I looked for a crystal among 11 crystals that contain lithium whose minimum direct gap is 0.42 eV, allowing 0.10 eV either way, using r2SCAN+D3(BJ) in GPAW on one candidate at a time. The crystal structures were relaxed beforehand with PBEsol, not with the method used here.

Below are the candidates with their known mean atomic mass.

| candidate | structure | mean atomic mass (u) |
|---|---|---|
| Li4TeO5 | P-1 | 23.54 |
| Li2TeO4 | Cmcm | 29.35 |
| Li3Sb | Fm-3m | 35.65 |
| LiCu3O2 | R-3m | 38.26 |
| CaLiF3 | cubic perovskite | 20.80 |
| SrLiGaP2 | I-4m2 | 45.25 |
| LiPbF3 | cubic perovskite | 54.23 |
| Ba2LiBrO6 | Fm-3m | 45.75 |
| NaLiTe2 | P6_3/mmc | 71.28 |
| Li2ZnSnS4 | I-42m | 40.78 |
| Li3Bi | Fm-3m | 57.45 |

Among crystals that contain lithium, a higher mean atomic mass has mostly gone with a smaller minimum direct gap in earlier results, so I let that guide which candidate to try. For LiPbF3, the first candidate, I get 4.39 eV. That is too high, so I take a crystal with a higher mean atomic mass: NaLiTe2, with 71.28 u. It gives 0.43 eV. The result is close enough to 0.42 eV, which makes this the crystal I was after.